# Finding the biaxial strain in the (110) plane that gives Ti2Ta2NbCo5 (P4/mmm) the wanted strain normal to the plane

The task here is to find the biaxial strain in the (110) plane at which Ti2Ta2NbCo5 (P4/mmm) has a strain normal to the plane of 4.0 %, allowing 0.4 % either way. The calculations use PBE in VASP 6.6.1. For this question, I am limited to -3, -1.5, +1.5 and +3 %.

The first run, at +3 %, gives −4.3 %. My result is too low at this point. Since a crystal that is stretched in a plane usually gets thinner across it, the next setting should be −1.5 %. It gives 2.1 %.

If I draw a straight line through the last two results, it meets the target near −2.8 %. I run the closest available setting, −3 %, and obtain 4.3 %. That is close enough to the target of 4.0 %, and I stop after three runs.